## Selection of crystals of three elements by band gap

Among 15 crystals of three elements, one is sought whose band gap equals 2.19 eV, to within 0.20 eV. Candidates are calculated one after another with HSE03, using VASP. Prior to these calculations, the structures were relaxed with PBEsol.

The mean atomic mass of each candidate is already known and is listed in the following table.

\begin{tabular}{lrr}
\hline
candidate & structure & mean atomic mass (u) \\
\hline
SrTiO3 & Imma & 36.7 \\
Ba3Te2Se & P-6m2 & 124.4 \\
CoSbO4 & Imma & 40.8 \\
ZnHgS2 & P3m1 & 82.5 \\
HfTi3O8 & C222 & 37.5 \\
BaBeS2 & P3m1 & 52.6 \\
GeSnTe2 & Cm & 111.6 \\
GaInBi2 & R3m & 150.6 \\
GaAlN2 & P-4m2 & 31.2 \\
Rb4WS4 & P-43m & 72.7 \\
LaLuO3 & P-6m2 & 72.4 \\
SnSiO4 & P2 & 35.1 \\
AlBiO3 & R3c & 56.8 \\
Mg2SeS & P3m1 & 39.9 \\
HfTiO4 & I-4m2 & 48.4 \\
\hline
\end{tabular}

For crystals of three elements, the band gap has been found in most cases to decrease as the mean atomic mass increases, which informs the selection of the next candidate.

The search begins with CoSbO4, for which the calculation gives 3.35 eV.

Because this value is above the target, the next calculation concerns LaLuO3, whose mean atomic mass is higher, at 72.4 u. It returns 2.92 eV.

A linear estimate based on the last two calculations gives a mean atomic mass of approximately 126.0 u. The search continues with Ba3Te2Se, whose mean atomic mass of 124.4 u is the nearest available, and obtains 2.32 eV.

This crystal is therefore the one sought, and the search concludes.